The aim here is to find the strain along [001] under uniaxial stress at which AlB2AsP2 (I-4m2) has a volume per atom of 15.063 Å³ to within 0.006 Å³. We address this with r2SCAN+D4 in VASP. Runs are available at 0, +0.5, +1 and +1.5 % and at no other settings.

Our first calculation was done at 0 %. It yields 14.947 Å³. The value so far is too low. Since stretching a crystal usually gives it more volume, the next run moved to +1 %, which gave 15.025 Å³. Following a straight line through the two most recent runs, we expect the target around +1.49 %. At +1.5 %, the nearest available setting, we obtain 15.065 Å³. The result falls within the tolerance, so this setting is the one we keep.